**A wanted effective electron mass sought among crystals that contain calcium**

An effective electron mass of 0.356 mₑ, to within 0.020 mₑ, is the aim of a search among 15 crystals that contain calcium. Candidates are calculated one at a time with PBE in VASP. The candidates are listed below together with their band gap, taken from earlier calculations.

```
candidate        structure  band gap (eV)
Ba2CaZr2HfO9          Amm2            3.4
Sr2CaZr2O7            I4mm            3.1
Ca2PI                 R-3m            1.7
Ca3Zn2O5              R-3m            2.7
CaLaScO4              I4mm            3.5
CaMg2HgSe4             R3m            0.6
CaLiInF6             P-31c            5.4
CaMgGe        half-Heusler            0.7
CaMgTeSe               R3m            1.8
BaCaZrHfO6            Pmmm            3.4
Ca2ZrHfO6             P4mm            3.5
K2Ca2BiAs             P4mm            0.9
K2Ca2SbAs             P4mm            1.4
BaCa3Ti4O12          Im-3m            1.8
Ca4SbPO               I4mm            1.2
```

The choice is guided by earlier results for crystals that contain calcium, in which those with a larger band gap mostly have a larger effective electron mass.

The first candidate is K2Ca2BiAs, for which an effective electron mass of 0.182 mₑ is obtained. Too low a value is obtained, so the search moves to a larger band gap. For CaMgTeSe, with 1.8 eV, the result is 0.180 mₑ. The result for CaMgTeSe moved away from the target, against the rule of thumb, so the band gap is not all that counts. The search is continued. As the value is too low, Sr2CaZr2O7 is calculated next, its band gap being larger at 3.1 eV. The result is 0.542 mₑ. With a straight line through the last two results, the target is placed at a band gap of about 2.4 eV. Of the candidates left, Ca3Zn2O5 is nearest, at 2.7 eV, and the result is 0.347 mₑ. This crystal matches the target of 0.356 mₑ, and the search is stopped.